# Log: lattice parameter a of Li3NbS4 (P-43m) as a function of share of S replaced by As

Question for this entry: at which share of S replaced by As does the lattice parameter a of Li3NbS4 (P-43m) come to 6.010 Å (within 0.002 Å)? I answer it with PBEsol runs in VASP. I can only run the calculations at 0, 6.25, 12.5 and 25 %.

Starting at 6.25 %, I get 6.026 Å. That is too high, and one run does not tell me which way to go, so I made a second run at 12.5 %. It gives 6.028 Å. Wrong direction. Next is 0 %, on the other side, which gives 6.011 Å. This is within tolerance, so the search ends after three runs.

All runs from this entry, in the order I carried them out, are in the table below.

| share replaced (%) | a (Å) |
|---|---|
| 6.25 | 6.026 |
| 12.5 | 6.028 |
| 0 | 6.011 |